Biaxial strain in the (0001) plane and the strain normal to the plane of MgZnO2 (P3m1)

This part of the data set records a search for the biaxial strain in the (0001) plane that brings the strain normal to the plane of MgZnO2 (P3m1) to 1.839 %, to within 0.200 %, using calculations with LAK in VASP 6.6.1. The settings available for runs are -2, -1, +1 and +2 %, and each run uses exactly one of them.

The search begins at +2 %, where the result is -2.366 %. The value so far was too low, and since a crystal that is stretched in a plane usually gets thinner across it, the search moved to -1 %, which gave 0.953 %. A linear estimate from the last two runs places the target near -1.8 %, so the next run is made at the nearest available setting, -2 %. It yields 1.944 %. That result lies close enough to the target of 1.839 %, and no further runs were needed.

For reference, the following table gives each of these runs in the sequence in which they were performed.

```
strain (%),normal strain (%)
2,-2.366
-1,0.953
-2,1.944
```